For WS2 (P6_3/mmc), we search for the pressure that gives a band gap of 1.078 eV, with a tolerance of 0.009 eV. The calculations use G0W0@LDA in ABINIT. The geometries come from an earlier relaxation with PBE+D3(BJ). You can pick from 0, 1, 2 and 3 GPa, and no other settings are possible for the runs.

Starting at 0 GPa, we obtain 1.253 eV. The first run used the setting at one end of the range, and its result was already too high. That leaves only the settings on one side, so the next run uses 1 GPa, which gives 1.239 eV. We moved in the right direction but are not there yet. The next run, further on at 3 GPa, gives 1.080 eV. This is within the tolerance of the target, so the search stops here.